Among 9 crystals of four elements, we look for one with a minimum direct gap of 0.512 eV, within 0.080 eV. The minimum direct gap is calculated with rSCAN in VASP for one candidate after another. The atomic positions and cell shapes come from an earlier relaxation with r2SCAN. Before any calculation, we already know the mean atomic mass of each candidate, as listed below.

| candidate | mean atomic mass (u) |
|---|---|
| TaVMoO8 (Cm) | 41.4 |
| GaGe2SbTe5 (Cm) | 108.3 |
| K4HfCS6 (Imm2) | 44.9 |
| Mg3Zn2Cd3S8 (Pm) | 49.8 |
| CsLaTi2O6 (P4/mmm) | 46.4 |
| HfPtSn2Se8 (C2/m) | 103.6 |
| Sn4TeSe2S5 (Cm) | 76.7 |
| SrCaSn2O6 (Fm-3m) | 46.1 |
| ScAl2InO6 (R3) | 31.0 |

Earlier results for crystals of four elements show that those with a higher mean atomic mass mostly have a smaller minimum direct gap. We use this to guide the choice. First we calculate Mg3Zn2Cd3S8 and find 2.398 eV. Too high, then, and so the next candidate should have a higher mean atomic mass. We take HfPtSn2Se8 (103.6 u) and find 0.461 eV. That is close enough to the target of 0.512 eV, so this crystal is our answer.